To identify which of 13 crystals that contain boron reaches a transverse speed of sound of 5.458 km/s within 0.200 km/s, the transverse speed of sound is calculated candidate by candidate with PET-OMAD-S as implemented in UPET.

For each candidate, the mean nearest-neighbour distance obtained in earlier calculations is given in the table below.

```
candidate,structure,mean nearest-neighbour distance (Å)
B3PN2,Imm2,1.6438
Nb6BC3,Amm2,2.2510
GaBN2,P-4m2,1.7027
Y3ZrB8,P6/mmm,2.1126
GaB2SbP2,P3m1,2.1035
B3AsN2,I-4m2,1.6895
Al2BSb3,P3m1,2.4658
AlBSbP,P3m1,2.1488
In3BP4,P-43m,2.2229
BPSe4,I-4,2.0846
B5SbAsP3,R3m,1.9973
Nb3B2C,Amm2,1.9631
VMo2B6,R-3m,1.9319
```

The choice of candidates was guided by earlier results for crystals that contain boron, according to which those with a larger mean nearest-neighbour distance mostly show a lower transverse speed of sound.

Calculation of Nb3B2C as the first candidate yields 4.117 km/s.

To raise the result, a crystal with a smaller mean nearest-neighbour distance is selected: GaBN2 (1.7027 Å). Its calculation yields 5.597 km/s.

This crystal meets the target within the tolerance and is thus the one being looked for.